### Which of the crystals that contain phosphorus has the wanted effective hole mass: work so far

We are looking for a crystal among 10 crystals that contain phosphorus whose effective hole mass is 1.75 mₑ, to within 0.06 mₑ. Each candidate is calculated with PBEsol in VASP, one after the other.

Previous calculations supply the band gap of each candidate. They are summarised in the following table.

| candidate | structure | band gap (eV) |
|---|---|---|
| Ga10SbAs2P7 | Pm | 0.5 |
| ScAl3Ga4P8 | Fmm2 | 1.5 |
| Al5As3P2 | Cm | 1.3 |
| Al4Ga2As3P3 | Pm | 1.2 |
| AlIn2P3 | Imm2 | 1.3 |
| AlIn5P6 | Cm | 0.9 |
| Al5InP6 | Cm | 1.5 |
| LiHgPO4 | Pnma | 1.6 |
| Ga4InAsP4 | R3m | 0.8 |
| Y2AsPO8 | I-4m2 | 4.2 |

Within crystals that contain phosphorus, earlier results link a larger band gap to a larger effective hole mass in most cases. This relation shapes the choice of candidates.

1. The search begins with Y2AsPO8, with an effective hole mass of 3.46 mₑ.
2. The target lies lower, so we went to a crystal with a smaller band gap: ScAl3Ga4P8, at 1.5 eV, which gives 0.46 mₑ.
3. This falls short of the target. A candidate with a larger band gap is needed, and LiHgPO4, with a band gap of 1.6 eV, gives 1.76 mₑ.

That matches the target of 1.75 mₑ within the tolerance, and the search ends after three runs.